## Selecting a crystal from films that contain aluminium by its electron affinity

Using LDA in GPAW, I calculate the electron affinity of 13 films that contain aluminium one at a time until one reaches 3.91 eV within 0.07 eV. For the structures, I used the result of a relaxation with r2SCAN done before these runs. The band gap of each candidate is known from earlier calculations and is listed below.

```
candidate         crystal structure    film  band gap (eV)
Al2Se3(010)                      Cc  10.0 Å           1.68
Al3Ga2P5(010)                    Cm   5.8 Å           0.44
Ga3AlN4(010)                     Cm   7.9 Å           1.95
AlGa2AsP2(11-20)               P3m1   7.9 Å           1.15
AlGa2Sb3(11-20)                P3m1   4.4 Å           1.14
Al2GaAsP2(010)                 Imm2   9.8 Å           0.83
AlPO4(110)                   C222_1   5.1 Å           5.76
Ga3AlAs4(11-20)                P3m1   6.0 Å           0.89
AlN(001)                  rock salt  10.1 Å           3.46
AlGaInP3(010)                    Cm   7.9 Å           1.32
ScAl2GaO6(10-10)              P-3m1  10.9 Å           2.41
Al2AsP(11-20)                   R3m   3.9 Å           2.11
Al2GaAs2P(010)                 Imm2  11.9 Å           1.05
```

The choice follows what earlier results show for films that contain aluminium, namely that the electron affinity tends to fall as the band gap rises.

I start with AlGa2AsP2(11-20), which gives 4.40 eV. Too high, so I move to a larger band gap and pick Ga3AlN4(010) (1.95 eV). The result is 4.09 eV. From the last two results, a linear estimate puts the target at a band gap of about 2.41 eV. Among the remaining crystals, ScAl2GaO6(10-10) is closest with 2.41 eV. It gives 3.94 eV. That matches the target of 3.91 eV within the tolerance, and I stop after three runs.